To find, among 15 crystals of space group C2/m, the one with a bulk modulus of 42 GPa, within 8 GPa, I calculated the candidates one by one using MACE-MPA-0 in MACE 0.3.16. Each candidate's volume per atom was already available from earlier calculations, and the table below lists them.

```
candidate,volume per atom (Å³)
MnCoGe2,13.6
Co3Cu,11.2
Cu3AuSn4,20.5
Ge3PbTe2Se2,26.9
NbAl5C6,10.3
Zr3Nb2O10,11.1
TaNb3O8,12.2
CaMgSe2,28.5
GaInCu2O4,12.9
MgZn6O7,10.1
NbAlO4,12.3
TiNbAl6,15.5
Cr2GaAuO4,12.7
Ta3NbO8,12.1
LiLa3Au2O6,19.2
```

Since earlier results for crystals of space group C2/m show that a larger volume per atom mostly comes with a lower bulk modulus, I let this guide the choice. The search began with MnCoGe2, at 94 GPa. To bring the value down, the next candidate needed a larger volume per atom, so I took LiLa3Au2O6 (19.2 Å³), which gave 82 GPa. Being too high, the result pointed to a crystal with a larger volume per atom. That was Cu3AuSn4, at 20.5 Å³, with a result of 71 GPa. That is too high, so next I took a crystal with a larger volume per atom: Ge3PbTe2Se2, whose volume per atom is 26.9 Å³. It gave 37 GPa. That matches 42 GPa, so this crystal is the one the search was after.